# Tuning the minimum direct gap of PbSe (Cmcm) by number of layers

I need the number of layers at which PbSe (Cmcm) has a minimum direct gap of 0.96 eV, with a tolerance of 0.02 eV. To find it I ran PBE calculations in GPAW 26.7.0 at several settings. I did not relax the structures in this step. They had been relaxed with rev-vdW-DF2 beforehand. Only the following settings can be run: 1, 2, 3 and 4 layers.

Starting point: 2 layers, with a result of 1.06 eV.

The result lies above the target. To see which way the value moves, I made a second run at 3 layers. It comes out at 0.95 eV.

This value is acceptable, and I stopped the search.